Finding the pressure that gives B2SbAs (P-4m2) a chosen lattice parameter a

At which pressure does the lattice parameter a of B2SbAs (P-4m2) reach 3.4904 Å within 0.0050 Å? Determined by calculations with PBEsol in SIESTA. The available settings are limited to 0, 4, 8 and 12 GPa.

At 0 GPa the value is 3.5600 Å. As pressure usually shortens the lattice parameters, a value that is too high points to 4 GPa. That run gives 3.5218 Å. A straight line through the last two runs reaches the target at about 7.3 GPa. The nearest available setting, 8 GPa, gives 3.4883 Å. That matches 3.4904 Å within tolerance, and the search stops here, after three runs.